This search covers 9 crystals of three elements. The target maximum atomic spin moment is 2.62 μB, within 0.20 μB. Candidates are calculated one after the other with PBE+U in VASP. Table: volume per atom for each candidate, from earlier calculations.

| candidate | structure | volume per atom (Å³) |
|---|---|---|
| Gd3RhRu | P6_3/m | 24.74 |
| Eu2Mo3Si4 | P2_1/c | 17.69 |
| Mn2FeF9 | C2/c | 15.84 |
| V3Cd2O8 | C2/m | 12.38 |
| Gd2Te2O | P2_1/c | 26.04 |
| EuInIr | Pnma | 23.65 |
| Rb3Cr5O9 | P31m | 24.94 |
| VAuO4 | C2/c | 17.64 |
| Ni4PbO8 | R-3m | 12.95 |

Among crystals of three elements, a larger volume per atom mostly goes with a larger maximum atomic spin moment, according to earlier results. We use this to choose the next candidate.

First candidate: Mn2FeF9. Its maximum atomic spin moment comes out at 4.46 μB. The result is too high. Next is a crystal with a smaller volume per atom: V3Cd2O8, with 12.38 Å³. It gives 1.04 μB. A straight line through the last two results puts the target at a volume per atom of about 13.98 Å³. Of the candidates left, Ni4PbO8 comes nearest with 12.95 Å³, and it gives 1.59 μB. Status after three runs: no crystal found. The wanted volume per atom lies between 12.95 Å³ and 15.84 Å³, according to the data and the search rule. No candidate left to try has a volume per atom in this window. The closest result came from Ni4PbO8 (1.59 μB).